This brief records a search among 11 crystals of space group P-43m for a density of 5.18 g/cm³ (tolerance 0.10 g/cm³). Each candidate is calculated in turn with VASP 6.6.1 at the PBE level. The candidates and their mean atomic mass, which is already known, are given below.

| candidate | mean atomic mass (u) |
|---|---|
| Zn4TeSe3 | 78 |
| CdHg3Se4 | 129 |
| Al3InAs4 | 62 |
| InB3N4 | 25 |
| CuAg3I4 | 112 |
| Y3AlN4 | 44 |
| ScB3N4 | 17 |
| Zn3Hg3P4 | 92 |
| Mg3Cu3Sb4 | 75 |
| Na3SrYSe4 | 62 |
| AlB3As4 | 45 |

In earlier results for crystals of space group P-43m, the mean atomic mass and the density mostly rise together, so that a higher mean atomic mass tends to accompany a higher density. This informs the choice of candidate.

1. For the first candidate, CuAg3I4, the density comes out as 5.45 g/cm³.
2. The result is too high, so a crystal with a lower mean atomic mass is taken next: Zn3Hg3P4, with a mean atomic mass of 92 u. It gives 7.00 g/cm³.
3. For Zn3Hg3P4, the result departs from the target despite the trend, which indicates that factors other than mean atomic mass play a part. The search goes on. Since the value exceeds the target, the next candidate has a lower mean atomic mass. This is Y3AlN4 (44 u), which yields 4.48 g/cm³.
4. The last value being too low, Al3InAs4 follows, with a higher mean atomic mass of 62 u. It returns 4.13 g/cm³.
5. Al3InAs4 does not follow the expected trend: its result lies further from the target. This shows that mean atomic mass is not all that counts. The search continues. Since the value falls short of the target, the next candidate has a higher mean atomic mass. This is Zn4TeSe3 (78 u), which yields 5.19 g/cm³.

This candidate satisfies the target within the tolerance, which completes the search after five runs.